Search over biaxial strain in the (0001) plane for a target strain normal to the plane of TiNbAl2Ru4 (R-3m)

Target: a strain normal to the plane of −0.88 % (tolerance 0.09 %) for TiNbAl2Ru4 (R-3m), to be reached by adjusting the biaxial strain in the (0001) plane. Method PBE, code unnamed. The choice of setting is restricted to -1, -0.5, +0.5 and +1 %.

The first run, at −0.5 %, gives 0.44 %. The search moves to +0.5 %, because the value is too high and a crystal that is stretched in a plane usually gets thinner across it. At +0.5 % the result is −0.42 %.

A linear estimate from the last two runs puts the target near +1.03 %. The next run is at +1 %, the closest setting available, and gives −0.83 %. That meets the target of −0.88 %. Search complete.